Which thickness of a film with (110) faces brings the mean nearest-neighbour distance of Ti2N2O (Cmc2_1) to a set value?

You vary the thickness of a film with (110) faces for Ti2N2O (Cmc2_1) until its mean nearest-neighbour distance comes to 1.8037 Å within 0.0010 Å. The calculations run in VASP 6.6.1 with PBEsol. Only the settings 5.1, 10.3, 15.4 and 20.5 Å are available for runs.

At 15.4 Å, the first calculation yields 1.8291 Å. The value is above the target. A single run gives no direction, so you try 5.1 Å next and get 1.8033 Å. This lies within the tolerance, so the search stops.